Exercise: setting the maximum atomic spin moment of MnWSb2 (P-3m1) by changing the pressure

At which pressure does the maximum atomic spin moment of MnWSb2 (P-3m1) reach 3.20 μB, within 0.03 μB? We answer this with LAK calculations in VASP. For the geometry, we used structures that had already been relaxed with PBE. The available runs cover 0, 1.5, 3, 4.5 and 6 GPa, and no other settings.

The calculation at 0 GPa comes out at 3.76 μB. Our first run sat at the end of the range of settings, and its value came out too high. Only settings on one side remain, so we try 3 GPa next, which gives 3.56 μB. The direction was right, the step too small. At 4.5 GPa, further along, the result is 3.50 μB. This is an improvement, but not yet enough, so we continue to 6 GPa and get 3.18 μB. That meets the target of 3.20 μB within the tolerance, and the search ends.